One candidate at a time, PET-OMAD-S runs in UPET 0.3.1 look for a crystal among 11 crystals of three elements with a volume per atom of 16.71 Å³, within 0.70 Å³.

The mean atomic mass of each candidate is already known:

| candidate | structure | mean atomic mass (u) |
|---|---|---|
| Sn3TeSe2 | P-3m1 | 106.9 |
| ZrTi3Si4 | Pmmm | 43.4 |
| VMoS5 | I4mm | 43.9 |
| Nb3MoSi8 | P2/m | 49.9 |
| Sc2InN3 | P3m1 | 41.1 |
| LiTi2N3 | Cmcm | 24.1 |
| KYAg10 | P6/mmm | 100.6 |
| GaInO2 | R3m | 54.1 |
| VGaS4 | Cmmm | 41.5 |
| TiNb2Ru3 | P4/mmm | 89.5 |
| ZrSnO4 | P2_1/c | 45.7 |

Since a higher mean atomic mass has mostly meant a larger volume per atom for crystals of three elements in earlier results, the next candidate is picked by its mean atomic mass.

The search starts with ZrTi3Si4, which gives 14.98 Å³. Since the result falls short of the target, the next candidate is chosen with a higher mean atomic mass. This is GaInO2, with a mean atomic mass of 54.1 u, and its calculation yields 16.71 Å³. This crystal is the one the search was looking for.